Which share of Co replaced by Rh gives AlCo (CsCl type) a lattice parameter c of 5.120 Å, to within 0.010 Å? PET-OMAD-S runs in UPET settle this. The accessible settings are limited to 0, 33.3, 66.7 and 100 %.

Starting at 33.3 %, the result is 5.000 Å. The result falls short of the target. A second run, at 100 %, shows the direction and gives 5.144 Å. The runs at 33.3 % and 100 % bracket the target. A run at 66.7 %, between them, gives 5.081 Å. Neither 66.7 % nor 100 %, which are neighbours, gives a result within the tolerance of the target, although 5.120 Å lies between their results. The best is 100 % at 5.144 Å. Interpolating linearly gives about 87 % for the target.